## Volume per atom of MgO (rock salt) as a function of pressure

At which pressure does the volume per atom of MgO (rock salt) come to 8.82 Å³, within 0.02 Å³? Calculations with PBE+D3(BJ) in VASP 6.6.1 are used to answer this. The available settings are limited to 0, 3, 6 and 9 GPa.

At 0 GPa, the first calculation gives 9.26 Å³. So far the result is too high. It is known that pressure lowers the volume per atom. This points to 3 GPa as the next setting, and it gives 9.09 Å³.

A linear estimate based on the last two runs gives roughly 7.8 GPa. The next run uses 9 GPa, nearest to that, and yields 8.81 Å³. With 8.81 Å³ at 9 GPa, the target is reached. In total, three runs were needed.